Goal: the biaxial strain in the (0001) plane where MnSe (NiAs type)'s in-plane stress comes to 1.63 GPa, within 0.20 GPa. Calculations are done with PBE in the unnamed plane-wave code. The available settings are -2, -1, +1 and +2 %, and no others.

We begin at -1 % and get -1.12 GPa.

At this point the value is too low. The next setting follows from a known fact: more stretching needs more tensile stress. So we take +2 %. This gives 2.13 GPa.

The results at -1 % and +2 % bracket the target. The next run is at +1 %, which lies in between. It gives 1.08 GPa.

Settings +1 % and +2 % are neighbours. The target 1.63 GPa lies between their results. Neither result is close enough. +2 % comes closest, with 2.13 GPa. On a straight line between the two, the target is reached at about +1.5 %.